Which of 8 crystals that contain oxygen has a band gap of 8.3 eV, within 0.1 eV? Candidates were calculated one after another with HSE06+D3 in VASP.

As a starting point, the following table gives the mean nearest-neighbour distance of each candidate from earlier calculations.

| candidate | mean nearest-neighbour distance (Å) |
|---|---|
| CO2 (P4_2/mnm) | 1.162 |
| HgH14C14N2Cl2O (P-1) | 1.253 |
| H2C4NO (P2_1/c) | 1.217 |
| FeC5O5 (C2/c) | 1.202 |
| H2C10SO2F4 (P-1) | 1.308 |
| TeCO (R3m) | 1.413 |
| BaPb3O4 (Pm) | 2.253 |
| SeCO (R3m) | 1.340 |

In earlier results for crystals that contain oxygen, those with a larger mean nearest-neighbour distance were mostly found to have a smaller band gap, and the candidates were selected accordingly.

1. We began with HgH14C14N2Cl2O, whose band gap comes out as 2.9 eV.
2. The result falls short of the target. Moving to a smaller mean nearest-neighbour distance, we calculated CO2 (1.162 Å) and obtained 8.3 eV.

No other candidates were needed, because this crystal meets the target of 8.3 eV within the tolerance.